**RuSe2 (Pnnm): adjusting the share of Se replaced by I to match a given lattice parameter a**

We want the share of Se replaced by I that brings the lattice parameter a of RuSe2 (Pnnm) to 5.07 Å, with a tolerance of 0.02 Å. To find it, we run calculations with PBE in Quantum ESPRESSO at several settings. Keep in mind that results can be obtained for 0, 6.25, 12.5 and 25 % only, so those are the settings we can check.

Our first try is at 6.25 %, and it comes out at 4.99 Å. We are below the target and need a second point to find the direction. At 12.5 %, the result is 5.06 Å. This meets the target of 5.07 Å within the tolerance, which took two runs in all.